**A search of crystals that contain lutetium for a specified volume per atom**

Using LAK in VASP 6.6.1, we compute the volume per atom of 12 crystals that contain lutetium one by one until a candidate reaches 30.57 Å³ within 0.30 Å³. All candidates come with a known mean atomic mass, given in the following table.

```
candidate   structure  mean atomic mass (u)
LuNbO4          P-4m2                    55
La2LuAlO6        C2/m                    58
LuTaO4           P2/c                    70
La2LuAlO6      P4/mmm                    58
CsLuSeS          P2/m                   105
LuGa3      Cu3Au type                    96
Lu2NbAlO7          Cm                    53
LaLuAl2O6         R32                    46
LuFe2Si2       I4/mmm                    69
LuSc2AlO6       P-6m2                    39
LuHO2            Pa-3                    52
LuRu2Si2       I4/mmm                    87
```

For crystals that contain lutetium, a higher mean atomic mass mostly goes with a larger volume per atom in earlier results. We use this trend to choose the next candidate.

LuGa3 comes first, with a calculated volume per atom of 18.78 Å³. This is too low, so we turn to a crystal with a higher mean atomic mass: CsLuSeS, with a mean atomic mass of 105 u, gives 30.59 Å³. With this result inside the tolerance, the search identifies this crystal and concludes after two runs.